## Finding the strain along [001] under uniaxial stress at which SrTiO3 (I4/mcm) reaches a target mean nearest-neighbour distance

The question here is at which strain along [001] under uniaxial stress the mean nearest-neighbour distance of SrTiO3 (I4/mcm) reaches 2.107 Å, within 0.001 Å. Calculations with PET-OMat-S in UPET are used to answer it. Within this work, runs are possible at -1.5, 0, +1.5 and +3 % and at no other settings.

At 0 %, the first run yields 2.112 Å.
It is known that stretching a crystal usually moves its atoms apart. With the present value too high, the next run therefore uses −1.5 %, which yields 2.107 Å.
The tolerance is satisfied at this point, which concludes the search.